A target density sought within crystals that contain magnesium

Which of 14 crystals that contain magnesium has a density of 8.3 g/cm³, to within 0.2 g/cm³? Candidates are calculated one after another with r2SCAN in VASP 6.6.1. The following table lists the candidates together with their mean atomic mass, which is already known.

```
candidate      structure  mean atomic mass (u)
MgAg2SnTe4         I-42m                 108.6
LiMgCo12P8         P-6m2                  44.8
MgB             P6_3/mmc                  17.6
MgZn2CdO4             C2                  41.4
PrMg2           I4_1/amd                  63.2
MgScGa      half-Heusler                  46.3
MgInGe      half-Heusler                  70.6
MgVSbO6               Cm                  32.6
Mg3CdTe2S2          Cmm2                  63.1
Na2MgSiO4         C222_1                  20.3
Mg2AuRh           P4/mmm                  87.1
MgPdBi      half-Heusler                 113.2
Na2Mg2SbP           P4mm                  41.2
LiMgSb            P6_3mc                  51.0
```

Earlier results for crystals that contain magnesium show that those with a higher mean atomic mass mostly have a higher density. This trend guides the choice of the next candidate.

The first candidate is LiMgSb, whose density comes out as 3.5 g/cm³. With the value too low, MgPdBi is chosen next for its higher mean atomic mass of 113.2 u. The calculation returns 8.4 g/cm³. This lies within the tolerance around the target of 8.3 g/cm³, so this crystal is the one sought. The search required two runs.